Searching among crystals that contain barium for a chosen longitudinal speed of sound

Which of 10 crystals that contain barium has a longitudinal speed of sound of 4.526 km/s, within 0.100 km/s? The longitudinal speed of sound is calculated with MACE-MPA-0 in MACE 0.3.16, one candidate at a time.

Previous calculations have established the mean nearest-neighbour distance of all the candidates, which are summarised in the table below.

```
candidate   structure  mean nearest-neighbour distance (Å)
Ba3PbO          Pm-3m                                2.996
Ba3SrI4O2          Cm                                2.902
BaCaZr2O6        Cmcm                                2.219
BaGeO3           R-3m                                2.126
Ba4SrO5          I4/m                                2.681
Ba2NbPbO6      P4/mmm                                2.268
Ba3GeS4         Pm-3m                                3.139
Ba3HfPb2O9     P4/mmm                                2.307
Ba2TaGaO6       Fm-3m                                2.196
BaSrZr2O6        Amm2                                2.239
```

In crystals that contain barium, as earlier calculations show, a larger mean nearest-neighbour distance mostly coincides with a lower longitudinal speed of sound. The search takes this tendency as its guide.

1. Beginning with Ba3SrI4O2, the longitudinal speed of sound is found to be 2.686 km/s.
2. The last result lies below the target, which points to a crystal with a smaller mean nearest-neighbour distance. Ba3HfPb2O9, at 2.307 Å, produces 5.056 km/s.
3. With the value above the target, Ba4SrO5 is chosen for its larger mean nearest-neighbour distance of 2.681 Å. Its result is 4.503 km/s.

This is the crystal the search was meant to find, and it took three runs to reach it.